This search covers 13 films with (100) faces. The aim is an ionisation energy of 4.80 eV, with a tolerance of 0.20 eV, and the ionisation energy is computed with r2SCAN in VASP 6.6.1 for one candidate at a time.

We start from the mean nearest-neighbour distance of each candidate, which earlier calculations provide:

<table>
<tr><th>candidate</th><th>crystal structure</th><th>film</th><th>mean nearest-neighbour distance (Å)</th></tr>
<tr><td>Ag3PS4(100)</td><td>Pmn2_1</td><td>11.3 Å</td><td>2.21</td></tr>
<tr><td>Cd3TeSeS(100)</td><td>Imm2</td><td>4.4 Å</td><td>2.56</td></tr>
<tr><td>MgSb2O6(100)</td><td>P4_2/mnm</td><td>7.1 Å</td><td>1.95</td></tr>
<tr><td>ZrHfS4(100)</td><td>I-4m2</td><td>7.6 Å</td><td>2.44</td></tr>
<tr><td>HfO2(100)</td><td>rutile</td><td>12.0 Å</td><td>2.02</td></tr>
<tr><td>GaIn4As5(100)</td><td>I-4</td><td>9.5 Å</td><td>2.61</td></tr>
<tr><td>Na2TeO3(100)</td><td>Pma2</td><td>15.9 Å</td><td>2.03</td></tr>
<tr><td>B3P2N(100)</td><td>Imm2</td><td>7.5 Å</td><td>1.67</td></tr>
<tr><td>Pb5SeS4(100)</td><td>C2/m</td><td>18.5 Å</td><td>2.83</td></tr>
<tr><td>CdSeO4(100)</td><td>Pmn2_1</td><td>9.9 Å</td><td>1.75</td></tr>
<tr><td>Cd2SeS(100)</td><td>Pmn2_1</td><td>4.2 Å</td><td>2.50</td></tr>
<tr><td>NaNO2(100)</td><td>Imm2</td><td>3.5 Å</td><td>1.52</td></tr>
<tr><td>KMgBi(100)</td><td>P4/nmm</td><td>9.7 Å</td><td>3.11</td></tr>
</table>

A useful guide comes from earlier results for films with (100) faces: where the mean nearest-neighbour distance is larger, the ionisation energy is mostly lower. For the first candidate, HfO2(100), the result is 8.02 eV. Since the value is too high, we picked KMgBi(100), which has a larger mean nearest-neighbour distance of 3.11 Å. The result is 3.53 eV. A straight line through the last two results puts the target at a mean nearest-neighbour distance of about 2.80 Å. Of the remaining candidates, Pb5SeS4(100) (2.83 Å) comes nearest, and it gives 4.67 eV. The result lies close enough to 4.80 eV, which makes this crystal the one we wanted. The search ended after three runs.